Searching crystals that contain hafnium for a target elastic constant C33

The aim is to find, among 12 crystals that contain hafnium, a crystal whose elastic constant C33 is 462.2 GPa within 20.0 GPa. We use PET-OMAD-S in UPET 0.3.1 and calculate one candidate at a time. Earlier calculations give the formation energy for every candidate, as listed here.

| candidate | structure | formation energy (eV/atom) |
|---|---|---|
| HfTa4WC6 | P3m1 | -0.6165 |
| ZrHfN2 | P-6m2 | -1.9269 |
| ScHfRu2 | P4/mmm | -0.6923 |
| Hf2NbC2N | I4mm | -1.2337 |
| Hf3TiH8 | I4/mmm | -0.5793 |
| ZrHf | R-3m | 0.0455 |
| HfSi4GeN8 | R3m | -0.9362 |
| Zr2Hf2TiN5 | I4mm | -1.9330 |
| ZrHfNbN3 | P3m1 | -1.6998 |
| HfGaHg | P-6m2 | -0.2176 |
| Hf3CN | R3m | -1.2484 |
| HfTiTaN3 | P3m1 | -1.6679 |

The choice is guided by a trend seen in earlier results for crystals that contain hafnium: a higher formation energy mostly means a lower elastic constant C33. Our first choice is Hf3CN, with a result of 329.4 GPa. This is too low, so we go to a crystal with a lower formation energy: ZrHfN2, whose formation energy is -1.9269 eV/atom. It gives 458.1 GPa. The search ends here, since this crystal is the one sought.